Among 11 crystals that contain scandium, one with a density of 7.0 g/cm³ within 0.2 g/cm³ is sought. Candidates are calculated one after another using PBE in CP2K 2026.2.

The mean atomic mass of each candidate is already known and is listed below.

```json
[
  {"candidate": "ScInN2 (R-3m)", "mean atomic mass (u)": 46.9},
  {"candidate": "ScRh6AsP3 (P-6)", "mean atomic mass (u)": 75.5},
  {"candidate": "Sc2BiSbTe4Se2 (Pm)", "mean atomic mass (u)": 108.9},
  {"candidate": "ScAgSe2 (R3m)", "mean atomic mass (u)": 77.7},
  {"candidate": "ScNb3 (P2/m)", "mean atomic mass (u)": 80.9},
  {"candidate": "YScAl2N4 (P-42m)", "mean atomic mass (u)": 30.5},
  {"candidate": "KScZr2O6 (I-42m)", "mean atomic mass (u)": 36.2},
  {"candidate": "ScVSbP (P6_3mc)", "mean atomic mass (u)": 62.2},
  {"candidate": "Sr2ScTaO6 (C2/m)", "mean atomic mass (u)": 49.7},
  {"candidate": "ScZrPt4 (F-43m)", "mean atomic mass (u)": 152.8},
  {"candidate": "La2ScAlO6 (P-6m2)", "mean atomic mass (u)": 44.6}
]
```

Earlier calculations on crystals that contain scandium indicate that mean atomic mass and density mostly rise together: a higher mean atomic mass usually accompanies a higher density. The candidates are chosen accordingly.

The search begins with La2ScAlO6, whose density comes out as 5.1 g/cm³. This is too low, so a crystal with a higher mean atomic mass is taken next: ScVSbP, whose mean atomic mass is 62.2 u. It gives 5.5 g/cm³. Since the result is too low, ScNb3 is chosen next for its higher mean atomic mass (80.9 u). Its calculation yields 7.0 g/cm³. The result matches the target of 7.0 g/cm³ within the tolerance, so this is the crystal that was looked for.